Selection of a crystal with a required mean nearest-neighbour distance from crystals of three elements

The aim is to identify, among 14 crystals of three elements, one whose mean nearest-neighbour distance equals 2.67 Å within 0.04 Å. Each candidate is calculated separately in VASP 6.6.1 using PBEsol. The mean atomic mass of each candidate is already known and is listed below.

| candidate | structure | mean atomic mass (u) |
|---|---|---|
| LuHf2B6 | R-3m | 66 |
| BaLu2Ta | P-6m2 | 167 |
| Ta2WB6 | R-3m | 68 |
| AlNi4As3 | P-6m2 | 61 |
| CsHgBr3 | P6_3mc | 115 |
| CsScSe2 | R-3m | 84 |
| Ta2VC3 | C2/c | 75 |
| AlGa5Sb6 | P3m1 | 92 |
| NbCu3S4 | P-43m | 51 |
| TaSbO5 | P2/m | 55 |
| Na4AgCl5 | Immm | 38 |
| Ti3GeO8 | C2/m | 29 |
| SrAl2As2 | P6_3/mmc | 58 |
| Hg5SeS4 | I-4m2 | 121 |

Previous results for crystals of three elements suggest that the mean nearest-neighbour distance is mostly larger when the mean atomic mass is higher, and the candidates are chosen accordingly.

Ti3GeO8 is taken as the starting candidate, and its mean nearest-neighbour distance is found to be 1.92 Å.

This lies below the target. With its higher mean atomic mass of 92 u, AlGa5Sb6 is calculated next and gives 2.65 Å.

This lies within the tolerance around the target of 2.67 Å, so this crystal is the one sought. The search required two runs.